Calculations with PBEsol in VASP are used to find the biaxial strain in the (110) plane at which the mean nearest-neighbour distance of ScNbSn4 (I422) matches 2.9239 Å, with a tolerance of 0.0020 Å. Runs were possible at -1.5, -0.75, 0, +0.75 and +1.5 % only, and the discussion below is confined to these settings.

At 0 %, the initial calculation yields a value of 2.9132 Å. At +0.75 %, the calculation gives 2.9232 Å. This setting was selected because the preceding value was too low and because stretching a crystal usually moves its atoms apart. The result agrees with the target of 2.9239 Å to within the tolerance, so no further runs are required.